The aim is to find the number of layers at which the minimum direct gap of Zn2PI (R3m) reaches 0.948 eV, to within 0.010 eV. This is determined from calculations with PBE+D3(BJ) in GPAW. Runs can be carried out at 1, 2, 3 and 4 layers, and nowhere in between.

The search begins at 3 layers, which gives 0.979 eV.

The result exceeds the target, and a second point is needed to see which way to go. At 4 layers the value is 0.944 eV. This meets the target within the tolerance, so the search is complete after two runs.